Which share of Se replaced by Te gives GaInSeS (single layer) a band gap of 2.434 eV, within 0.020 eV? Runs with HSE06 in VASP settle the question. All structures come from an earlier relaxation with PBEsol. Calculations are available only at the following settings: 0, 33.3, 66.7 and 100 %.

The search begins at 66.7 %, with a result of 2.837 eV. The value is too high. With only one run the direction is unknown, so a second run follows at 33.3 %, giving 2.909 eV. Going the other way, the run at 100 % gives 2.447 eV. With this value inside the tolerance, the search is complete after three runs.